The aim is to find the strain along [11-20] under uniaxial stress at which the mean nearest-neighbour distance of SiC (P3m1) reaches 1.873 Å, to within 0.001 Å. Calculations with AM05 in VASP are used for this. The available settings are limited to -3, -1.5, 0, +1.5 and +3 %.

At 0 %, the first result is 1.885 Å.

−1.5 % is chosen next because the value is too high and stretching a crystal usually moves its atoms apart. It gives 1.873 Å. This is within the tolerance, so the search ends.